For IrWO4 (Cmmm), the aim is a density of 11.369 g/cm³, within 0.007 g/cm³, and the quantity to be varied is the strain along [010] under uniaxial stress. The calculations were carried out at the LDA level in VASP 6.6.1. Calculations are, however, available only at -2.4, -1.6, -0.8 and 0 %, so the answer must be drawn from these settings alone.

The first run, at 0 %, gives 11.270 g/cm³.

−1.6 % is the setting taken next. The reasoning is straightforward: the value is at present too low, and stretching a crystal usually lowers its density. At −1.6 % the calculation gives 11.367 g/cm³.

This falls within the tolerance, and the search concludes after two runs.